Using PBE in GPAW, we determined the biaxial strain in the (110) plane required for the density of KLaSn2O6 (P4/mmm) to equal 6.089 g/cm³ within 0.010 g/cm³. Runs are available at -1, 0, +1 and +2 % and at no other settings.

An initial calculation at 0 % returned 6.165 g/cm³.

The current result was too high, and given that stretching a crystal usually lowers its density, the appropriate next setting was +1 %. This run returned 6.085 g/cm³.

The result is within the tolerance, and no further runs were needed. In total the search took two runs.